At which biaxial strain in its plane the band gap of SnBiSbTe4 (single layer) comes to 0.638 eV, within 0.008 eV, is settled here by calculations with PBEsol in VASP. Only the settings -1, 0, +1 and +2 % were available for the runs.

First, +2 % is tried, giving 0.490 eV.

Because the opening run already used the outermost setting and came out too low, the search could move in one direction only. The next run used 0 %, with the result 0.633 eV. The tolerance is satisfied at this point, which concludes the search.